### Screening crystals of space group Pnnm by minimum optical phonon frequency

We search 13 crystals of space group Pnnm for a minimum optical phonon frequency of 57 cm⁻¹, within 4 cm⁻¹. Candidates are calculated one by one with PBEsol in VASP. The table below shows the volume per atom of each candidate, as found in earlier calculations.

```
candidate  volume per atom (Å³)
OsSb2                      21.3
CdCl2                      24.3
NiAs2                      16.0
CaF2                       15.7
RuSb2                      21.0
RuTe2                      22.5
RuAs2                      16.6
CoB4                        7.1
GaSe                       25.7
FeP2                       12.3
RhTe2                      23.4
GaS                        20.0
MgCl2                      21.3
```

Among crystals of space group Pnnm, those with a larger volume per atom mostly have a lower minimum optical phonon frequency, according to earlier results. The search follows this.

The first candidate is FeP2. Its minimum optical phonon frequency comes out as 208 cm⁻¹.

Since the value is too high, the next candidate has a larger volume per atom. That is GaSe, with 25.7 Å³. Its result is 47 cm⁻¹.

The last two results, joined by a straight line, point to a volume per atom of about 24.9 Å³. Nearest among the remaining crystals is CdCl2, with 24.3 Å³. Its result is 53 cm⁻¹.

This crystal fits. No further candidate is needed.